The goal is to find which of 10 films that contain tin has an electron affinity of 3.234 eV, within 0.050 eV. The electron affinity is calculated with PBEsol in SIESTA, one candidate at a time. Before these calculations, all structures were relaxed with r2SCAN. Earlier calculations provide the band gap of all candidates. These values are listed below.

```
candidate        crystal structure             film  band gap (eV)
SnC(110)               zinc blende  8.9 Å, H-capped          1.745
Si2Ge3Sn(100)               Pmn2_1  8.1 Å, H-capped          1.214
GeSn(10-10)               wurtzite  7.5 Å, H-capped          0.878
SrAlSnH(11-20)                P3m1            4.5 Å          0.437
Ge3Sn(11-20)                   R3m  6.3 Å, H-capped          1.152
BaSnS2(010)                 P2_1/c           12.1 Å          1.904
NaSnP(11-20)                P6_3mc            7.9 Å          0.966
SrSnS2(010)                 P2_1/c           17.5 Å          1.513
WSnO4(110)                  I4_1md            4.8 Å          3.420
Sn3TeSeS(11-20)               P3m1            6.4 Å          0.573
```

The choice of candidate follows earlier results. For films that contain tin, the electron affinity mostly falls as the band gap rises.

For the first run, I chose SnC(110). Its calculated electron affinity is 2.728 eV.

This result is too low. So the next candidate should have a smaller band gap. I chose Ge3Sn(11-20), with a band gap of 1.152 eV. It gives 3.345 eV.

A straight line through the last two results puts the target at a band gap of about 1.259 eV. Of the remaining candidates, Si2Ge3Sn(100) comes nearest, with 1.214 eV. It gives 3.262 eV.

The result lies within the tolerance. This crystal is the answer, found after three runs.